Screening films that contain lithium by ionisation energy

The task is to find, among 13 films that contain lithium, one whose ionisation energy is 7.8 eV within 0.2 eV. The ionisation energy comes from PBE0@PBE calculations in GPAW, run for one candidate at a time. All geometries come from an earlier relaxation with PBE.

Earlier calculations already provide the band gap of all candidates:

| candidate | crystal structure | film | band gap (eV) |
|---|---|---|---|
| Li3Sb(0001) | P6_3/mmc | 4.2 Å | 2.40 |
| Na2LiGaAs2(110) | Cmce | 13.9 Å | 1.96 |
| Li2CN2(100) | I4/mmm | 5.6 Å | 5.10 |
| Li3Zn2SbO6(010) | C2/m | 4.6 Å | 4.51 |
| LiBC(11-20) | P6_3/mmc | 6.9 Å | 2.31 |
| Li2NbBiO6(11-20) | R-3 | 10.5 Å | 2.84 |
| LiInSe2(010) | Pna2_1 | 12.8 Å | 3.33 |
| Li2AgBr3(010) | C2/m | 18.0 Å | 4.56 |
| LiSi2N3(110) | – | 9 Å, Li at the surface | 5.67 |
| LiZnP(110) | half-Heusler | 18.3 Å | 2.61 |
| Li2SnN2(10-11) | P-3m1 | 10.1 Å | 2.72 |
| Li2HfN2(10-11) | P-3m1 | 5.0 Å | 2.89 |
| Li2CO3(001) | C2/c | 8.7 Å | 7.44 |

In earlier results for films that contain lithium, the band gap and the ionisation energy mostly rise together. A larger band gap therefore points to a higher ionisation energy, and that guides the choice.

I started with Na2LiGaAs2(110) and got an ionisation energy of 4.8 eV. The last result lies below the target. Going to a larger band gap, the choice is Li2AgBr3(010) with 4.56 eV, giving 7.2 eV. Drawing a straight line through the last two results gives a band gap of roughly 5.21 eV. The closest remaining match is Li2CN2(100) at 5.10 eV, with a result of 6.1 eV. The value for Li2CN2(100) went away from the target despite its band gap, so that property alone does not settle it. The search goes on from here. Since the value falls short, a candidate with a larger band gap comes next. That is Li2CO3(001) (7.44 eV), which gives 7.9 eV. That is within the tolerance, so this crystal is the one being looked for.